# Finding the biaxial strain in its plane that gives Ge3SnSe4 (single layer) a chosen band gap

The question here is at which biaxial strain in its plane the band gap of Ge3SnSe4 (single layer) reaches 1.21 eV, within 0.01 eV. We answer it with PBE calculations in GPAW. The available settings are limited to -1.6, -0.8, 0, +0.8 and +1.6 %.

Our first try is at 0 %, which gives 1.07 eV. The result falls short of the target, but one point alone gives no direction. A second run at −1.6 % yields 0.81 eV.

A straight line through the last two runs reaches the target at about +0.86 %. The nearest setting available is +0.8 %, which gives 1.21 eV. The result falls within the tolerance, so the search is finished after three runs.